Calculations with PBEsol, performed in VASP, are used to determine the biaxial strain in the (0001) plane at which Co2Ni2RuSi10 (R3m) attains a density of 5.08 g/cm³, to within 0.01 g/cm³. The set of settings at which calculations were possible is limited to 0, +1.2, +2.4 and +3.6 %.

A first run is made at 0 %, giving 5.22 g/cm³. Given that the present result is too high, and given that stretching a crystal usually lowers its density, the appropriate next setting is +1.2 %. It gives 5.15 g/cm³. The last two results, joined by a straight line, indicate a setting of about +2.4 %. The next run uses the closest available value, +2.4 %, and gives 5.08 g/cm³. This lies within the tolerance around the target of 5.08 g/cm³, and the search ends after three runs.